## Adjustment of the product of resistivity and mean free path of W (bcc) by pressure

The aim is to determine the pressure for which W (bcc) attains a product of resistivity and mean free path of 8.46 ×10⁻¹⁶ Ω m², within a tolerance of 0.03 ×10⁻¹⁶ Ω m². The calculations are carried out in the unnamed plane-wave code with r2SCAN. Calculations are available only at the following settings: 0, 4, 8, 12 and 16 GPa.

A first calculation at 0 GPa returns 8.91 ×10⁻¹⁶ Ω m². At the extreme setting used first, the value was too high. This leaves only the settings on one side to be tried. The run at 8 GPa gives 8.54 ×10⁻¹⁶ Ω m². Since the value approached the target without reaching it, the next setting, 16 GPa, lies further in the same direction. The result is 8.17 ×10⁻¹⁶ Ω m². With the target enclosed by the runs at 8 GPa and 16 GPa, the following calculation is made at the intermediate setting 12 GPa, giving 8.47 ×10⁻¹⁶ Ω m². The deviation from the target is within the tolerance, and the search stops here. An interpolation between the calculated points places the exact value of 8.46 ×10⁻¹⁶ Ω m² at roughly 12.13 GPa.

The runs described above are listed below in the order in which they were carried out.

```
pressure (GPa)	resistivity × mean free path (×10⁻¹⁶ Ω m²)
0	8.91
8	8.54
16	8.17
12	8.47
```